The task is to find the pressure that brings the lattice parameter a of NbC (rock salt) to 4.481 Å, within 0.002 Å. Calculations with PBE in VASP 6.6.1 answer it. We restrict the search to 0, 2.5, 5, 7.5 and 10 GPa, since the setup allows runs at these settings only.

At 0 GPa, the first calculation yields 4.506 Å. The last run leaves the value too high. It is known that pressure usually shortens the lattice parameters. Accordingly, the next run takes 2.5 GPa, giving 4.494 Å. A straight line through the last two runs reaches the target at about 5.2 GPa. The nearest available setting is 5 GPa, and it gives 4.482 Å. The value is close enough to 4.481 Å, so no further runs follow.

For reference, the table below gives each run described so far, in the order of execution.

```
pressure (GPa)  a (Å)
0               4.506
2.5             4.494
5               4.482
```